I now ask what strain along [110] under uniaxial stress brings the minimum direct gap of ZnAl4CdO8 (F-43m) to 3.030 eV, allowing a tolerance of 0.010 eV. To find out, I carried out a series of PBE calculations in VASP 6.6.1. The available data are limited to the settings 0, +1.5, +3 and +4.5 %.

The first run, at 0 %, gives 3.110 eV.
I began at one end of the range of settings, and the result there was too high. All remaining candidates lie on the opposite side, so the second run uses +1.5 %. It gives 3.029 eV.
That is close enough to 3.030 eV, and the search is complete.